# Finding the share of Se replaced by S that gives CdPbTeSe (R3m) a chosen volume per atom

This search asks which share of Se replaced by S gives CdPbTeSe (R3m) a volume per atom of 29.625 Å³, with a tolerance of 0.080 Å³. The answer comes from a series of calculations with RPBE in SIESTA. Only 0, 33.3, 66.7 and 100 % are available as settings for the runs, and any answer must be chosen from among them.

We begin with a first run at 0 %, which gives 30.660 Å³. Since the first run sat at the edge of the available settings and its value was too high, all remaining candidates lie on one side. Of these, 66.7 % comes next, and it gives 29.620 Å³. The result lies within the tolerance, which means the search is finished. Reaching 29.625 Å³ took two runs. Between the runs, the value would pass through exactly 29.625 Å³ at about 66.4 %, according to interpolation.